The question is at which biaxial strain in the (11-20) plane the volume per atom of SnPbTeS (R3m) reaches 30.946 Å³, within 0.070 Å³. Calculations with PBE in VASP are used to answer it. It should be recorded that runs were possible at -1.2, 0, +1.2 and +2.4 % and at no other settings.

At 0 %, the result was 30.018 Å³.

The present result is too low, and because stretching a crystal usually gives it more volume, the appropriate side of the range is clear. The next run, at +2.4 %, returned 30.979 Å³.

This result falls within the accepted tolerance around the target of 30.946 Å³. No further setting was tested.

Interpolation between the runs places exactly 30.946 Å³ near +2.32 %.